Calculations with LDA, run in VASP, are used here to find the biaxial strain in the (100) plane that brings the volume per atom of Ce2SnS5 (Pbam) to 20.14 Å³ within 0.02 Å³. The calculations can only be run at a fixed set of settings: -0.5, 0, +0.5 and +1 %.

Starting at 0 %, the calculation gives 20.26 Å³.
It is well established that stretching a crystal usually gives it more volume. Given that the current value is too high, -0.5 % is the natural next choice, and it yields 20.14 Å³.
Done: -0.5 % gives 20.14 Å³, which meets the target after two runs.